The goal is to find the biaxial strain in the (0001) plane that brings the volume per atom of Zn2SeS (P3m1) to 21.631 Å³, with a tolerance of 0.060 Å³. Each run is a MACE-MPA-0 calculation in MACE. Keep in mind that runs exist for -3.6, -2.4, -1.2 and 0 % only.

Our first run is at 0 %. The result is 21.973 Å³. At this point the result is too high, and stretching a crystal usually gives it more volume. The search therefore continues with -2.4 %, which yields 21.230 Å³. A linear estimate based on the last two runs points to about -1.1 %. We take the nearest available setting, -1.2 %, which gives 21.599 Å³. We are within the tolerance now, so the search stops here after three runs.